For B2PN (single layer), we look for the biaxial strain in its plane that gives a mean nearest-neighbour distance of 1.539 Å (within 0.004 Å). Calculations with PBEsol in Quantum ESPRESSO will tell us. The available settings are -3, -1.5, 0, +1.5 and +3 %. No values in between can be computed here.

First try: +1.5 %. This gives 1.579 Å. So far the value is too high. Since stretching a crystal usually moves its atoms apart, the search moves to −1.5 %. That run gives 1.537 Å. This is close enough to the target of 1.539 Å. We stop here.